## Target band gap in sheets that contain platinum

The band gap of 11 sheets that contain platinum is calculated one by one with r2SCAN+D3(BJ) (VASP 6.6.1) until one reaches 1.0 eV within 0.1 eV. Mean nearest-neighbour distance for each candidate, from earlier calculations:

```
candidate            form  mean nearest-neighbour distance (Å)
Pt4Se7S          2 layers                                 2.47
HfPt3Se5S3       2 layers                                 2.46
Pt4SeS7          2 layers                                 2.39
Tl2Pt4Bi3I3      2 layers                                 2.75
ZrPtSe2S2        4 layers                                 2.48
PtSe2            3 layers                                 2.51
Pt2Sn2SeS7   single layer                                 2.45
HfPtSe2S2        2 layers                                 2.47
TaPtTe2Se2       2 layers                                 2.59
Zr2PtSnS8        2 layers                                 2.47
Pt2SnSe4S2   single layer                                 2.47
```

Among sheets that contain platinum, those with a larger mean nearest-neighbour distance have mostly had a smaller band gap in earlier results, so the search uses mean nearest-neighbour distance as a guide.

First candidate: PtSe2. Band gap: 0.4 eV. Below target, so smaller mean nearest-neighbour distance next: Pt4SeS7, mean nearest-neighbour distance 2.39 Å, gives 1.1 eV. This is the crystal sought. Search closed.